I searched 9 crystals that contain germanium for a minimum direct gap of 2.667 eV, with a tolerance of 0.100 eV, calculating one candidate at a time with PBEsol in Quantum ESPRESSO. For each candidate, the mean nearest-neighbour distance is known from earlier calculations and is shown below.

| candidate | structure | mean nearest-neighbour distance (Å) |
|---|---|---|
| Ge4SnTe5 | Cm | 2.8574 |
| TiGeO4 | P2_1/c | 1.9012 |
| WGe3Pb3O12 | R3 | 1.8585 |
| BaGeF6 | R-3m | 1.9338 |
| Hf2GeN4 | R3m | 1.9711 |
| Li2ZnGeO4 | C2/m | 1.9673 |
| Si3Ge | P3m1 | 2.3658 |
| SiGe5 | P3m1 | 2.4240 |
| Zr4NiPt3Ge4 | R3m | 2.5902 |

Among crystals that contain germanium, a larger mean nearest-neighbour distance has mostly gone with a smaller minimum direct gap in earlier results. I relied on that when picking candidates.

For Ge4SnTe5, my first candidate, the minimum direct gap is 0.209 eV. That is too low. The next candidate has a smaller mean nearest-neighbour distance. It is Si3Ge, at 2.3658 Å, and it gives 0.630 eV. To bring the value up, Li2ZnGeO4 is chosen for its smaller mean nearest-neighbour distance (1.9673 Å). Result: 2.874 eV. Fitting a straight line to the last two results, the target should be at a mean nearest-neighbour distance of roughly 2.0041 Å. The closest remaining candidate is Hf2GeN4 (1.9711 Å), which gives 0.661 eV. So the search ends without a result this time. Given what I've computed and the rule I followed, a mean nearest-neighbour distance between 1.9673 Å and 1.9711 Å is what I'd need, but there's no untried candidate left in that range. The value that came closest was that of Li2ZnGeO4, 2.874 eV, and that was after four runs.